Setting the mean nearest-neighbour distance of YHSe (P-6m2) through the strain along [11-20] under uniaxial stress

At what strain along [11-20] under uniaxial stress does the mean nearest-neighbour distance of YHSe (P-6m2) come to 2.4215 Å, within 0.0005 Å? The runs below, done with PBEsol in Quantum ESPRESSO 7.5, answer this. I should say that runs are possible at 0, +0.8, +1.6 and +2.4 % and at nothing in between.

The first run was at 0 %, with a result of 2.4317 Å. Next comes +1.6 %, with a result of 2.4247 Å. The reason for this choice is that the first run, at an end of the available settings, gave a value that was too high, which leaves only one side open. A linear estimate from the last two runs gives about +2.33 %. The next run was therefore at +2.4 %, the nearest available setting, with a result of 2.4212 Å. That meets the target within the tolerance, so there was no need to go further. In all, the search used three runs.

The table below lists every run from the steps above, in the order they were done.

```
strain (%),mean nearest-neighbour distance (Å)
0,2.4317
1.6,2.4247
2.4,2.4212
```